# Search over biaxial strain in the (0001) plane for a target mean nearest-neighbour distance of Zn2Cd2SeS3 (P3m1)

This section finds the biaxial strain in the (0001) plane giving Zn2Cd2SeS3 (P3m1) a mean nearest-neighbour distance of 2.4234 Å, within 0.0007 Å, using Stillinger-Weber calculations in LAMMPS. No runs are provided outside the set 0, +0.5, +1 and +1.5 %.

At 0 %, the first calculation yields 2.4138 Å. Value so far: too low. Physically, stretching a crystal usually moves its atoms apart. The search therefore moves to +0.5 %, with the result 2.4176 Å.

The last step moved in the right direction but not far enough. The next run, at +1 %, gives 2.4212 Å. From the last two points, a straight line predicts the target at about +1.31 %. Running at +1.5 %, the nearest available value, gives 2.4248 Å. No setting reaches the target. +1 % and +1.5 % are neighbouring settings whose results bracket 2.4234 Å, but neither lies within the tolerance. The closest is +1.5 %, with 2.4248 Å. Linear interpolation between the two results reaches 2.4234 Å at about +1.31 %.